At which pressure does the volume per atom of KScPb2O6 (Amm2) reach 13.722 Å³, within 0.080 Å³? I answer this with PBEsol calculations in VASP. The settings I can compute are limited to 0, 4, 8 and 12 GPa.

I start at 0 GPa and obtain 15.261 Å³. My current result is too high, and pressure lowers the volume per atom. I therefore chose 8 GPa and obtained 14.151 Å³.

A straight line through the last two runs reaches the target at about 11.1 GPa. The nearest available setting is 12 GPa, which gives 13.733 Å³. It matches the target of 13.722 Å³ within the tolerance. Search complete.

Table of runs, in order of execution:

```
pressure (GPa)	volume per atom (Å³)
0	15.261
8	14.151
12	13.733
```